Here the goal is a basal-plane lattice thermal conductivity at 300 K of 31.98 W/(m K) for LiSiBO4 (I-4), within 0.50 W/(m K), and the setting to vary is pressure. All runs use PBEsol in VASP. Runs were only possible at 0, 5, 10 and 15 GPa, so the answer is limited to those points.

First try: 0 GPa, which gives 25.28 W/(m K). With the first run at the end of the range already too low, the search could only move one way. Running 5 GPa gave 32.11 W/(m K). Close enough: the result is within tolerance, and two runs were needed in total. To hit 31.98 W/(m K) exactly, interpolation between runs suggests about 4.90 GPa.